For BaSrHf2O6 (Imm2), we want the pressure that gives a volume per atom of 12.532 Å³ within 0.070 Å³. Calculations with PET-OMAD-S in UPET settle this. We can run the calculations at 0, 5, 10 and 20 GPa, and at no other settings.

The first run, at 0 GPa, gives 13.895 Å³.

Because pressure lowers the volume per atom, a value that is too high calls for 10 GPa next. This run gives 13.133 Å³.

A linear estimate from the last two runs puts the target near 17.9 GPa. We run at 20 GPa, the closest setting available, and get 12.550 Å³.

This result is close enough to 12.532 Å³, so we stop here.